Finding the strain along [11-20] under uniaxial stress that gives ZnTe (wurtzite) a target density

At which strain along [11-20] under uniaxial stress does the density of ZnTe (wurtzite) come to 5.501 g/cm³, within 0.005 g/cm³? Calculations with HSE06 in VASP answer the question. For this question, the data set offers runs at -2, -1, 0, +1 and +2 % and nowhere else.

We start at +2 % and obtain 5.477 g/cm³. The current value is too low, and stretching a crystal usually lowers its density. The search therefore continues with 0 %, where it finds 5.527 g/cm³. The last two runs, joined by a straight line, point to about +1.0 %. The closest available setting, +1 %, gives 5.502 g/cm³. The search stops at +1 %, where the value of 5.502 g/cm³ meets the target of 5.501 g/cm³.